The aim is to find which of 10 crystals of three elements has an effective electron mass of 0.12 mₑ within 0.03 mₑ. Calculations with PW91 in SIESTA treat the candidates one after the other.

Earlier calculations give the following values of minimum direct gap for the candidates.

```
candidate              minimum direct gap (eV)
ZrHfO4 (P-4m2)                           4.230
InBN2 (P3m1)                             0.787
Si2CO6 (C222)                            6.049
Cs5RbBr6 (P2/m)                          4.403
Zn4HgS5 (R3m)                            0.923
Cd4Te3Se (Cm)                            0.445
HfNiSi (half-Heusler)                    1.180
NaBiSe2 (R-3m)                           1.276
HfGeO4 (P-6m2)                           4.237
Na5I2Cl3 (C2/m)                          3.609
```

For crystals of three elements, a larger minimum direct gap mostly goes with a larger effective electron mass in earlier results. We use this trend to choose the next candidate. The first candidate is HfNiSi, whose effective electron mass comes out at 0.65 mₑ. The value exceeds the target. We therefore choose Cd4Te3Se, whose minimum direct gap is smaller at 0.445 eV, and obtain 0.05 mₑ. A linear estimate from the last two results places the target near a minimum direct gap of 0.531 eV. The nearest remaining candidate, InBN2 with 0.787 eV, yields 0.15 mₑ. With this result inside the tolerance, the search identifies this crystal and concludes after three runs.